From a set of 14 crystals that contain strontium, a crystal with a maximum zone-centre phonon frequency without LO shift of 654.88 cm⁻¹ is sought, with a tolerance of 30.00 cm⁻¹. The maximum zone-centre phonon frequency without LO shift is computed for one candidate at a time using r2SCAN in the unnamed plane-wave code. The following table gives the mean nearest-neighbour distance of each candidate, taken from previous calculations.

```
candidate	structure	mean nearest-neighbour distance (Å)
Sr2Sb2S3O2	C2/m	2.33
Sr2TaBiO6	Pmm2	2.09
BaSr2MgSi2O8	P-3m1	1.85
SrMgSi	P-6m2	2.92
SrHfO3	R-3	2.13
SrRu2As2	I4/mmm	2.61
K2SrCdSb2	Pmc2_1	3.20
RbSr2AsBr2	P-6m2	3.25
NaSrIn2	Heusler	3.38
SrSi2	I4_1/amd	2.61
SrPb3O4	I4mm	2.32
SrAl2Ga2	P-3m1	2.71
Sr2SnBiP2	P4mm	2.69
SrCd4	I4/mmm	2.98
```

Earlier results for crystals that contain strontium show that those with a larger mean nearest-neighbour distance mostly have a lower maximum zone-centre phonon frequency without LO shift. This relation is used to guide the choice of candidates. The first candidate is Sr2TaBiO6, whose maximum zone-centre phonon frequency without LO shift comes out as 787.38 cm⁻¹. As the result is too high, a candidate with a larger mean nearest-neighbour distance is taken next. For SrPb3O4 (2.32 Å), the calculation gives 484.11 cm⁻¹. The straight line through the two latest results reaches the target at a mean nearest-neighbour distance near 2.19 Å. SrHfO3, whose mean nearest-neighbour distance of 2.13 Å is the closest among those left, gives 665.14 cm⁻¹. At 665.14 cm⁻¹, the value for SrHfO3 is sufficiently close to 654.88 cm⁻¹, completing the search after three runs.